Wanted is the strain along [110] under uniaxial stress at which the uniaxial stress of SrTiO3 (cubic perovskite) comes to 3.2 GPa, give or take 0.6 GPa. The answer comes from calculations with PBE in CP2K. Results can be obtained at -2.4, -1.2, +1.2 and +2.4 % only.

The first run is at -1.2 % and gives -3.3 GPa.
So far the value is too low. It is known that more stretching needs more tensile stress. This points to +1.2 % as the next setting. The result is 3.1 GPa.
This matches the target of 3.2 GPa within the tolerance. The search stops here.